Finding a crystal with a target band gap among sheets that contain indium

We screen 10 sheets that contain indium for a band gap of 0.63 eV, allowing 0.07 eV, with sequential PBE+D3(BJ) calculations in Quantum ESPRESSO. Earlier calculations give the following values of mean nearest-neighbour distance for the candidates.

| candidate | form | mean nearest-neighbour distance (Å) |
|---|---|---|
| GaInS2 | turned 180°, S over S | 2.4455 |
| InCuTe2 | 2 layers | 2.7918 |
| In2Cd2O5 | 2 layers | 2.2431 |
| InClO | single layer | 2.2796 |
| InSe | 4 layers | 2.6880 |
| InBiSe3 | single layer | 2.7707 |
| InSb2S4Cl | single layer | 2.5662 |
| InS | parallel, S over In | 2.5320 |
| GaInSe2 | turned 180°, Se over a hollow | 2.5747 |
| In2BrClO2 | single layer | 2.3040 |

The choice of candidates follows a trend seen in earlier results for sheets that contain indium. In these, a larger mean nearest-neighbour distance usually comes with a smaller band gap.

1. We start with InCuTe2 and obtain a band gap of 0.42 eV.
2. To bring the value up, we move to InBiSe3, which has a smaller mean nearest-neighbour distance (2.7707 Å). Its result is 0.65 eV.

The crystal thus meets the target of 0.63 eV, and no further candidate is needed.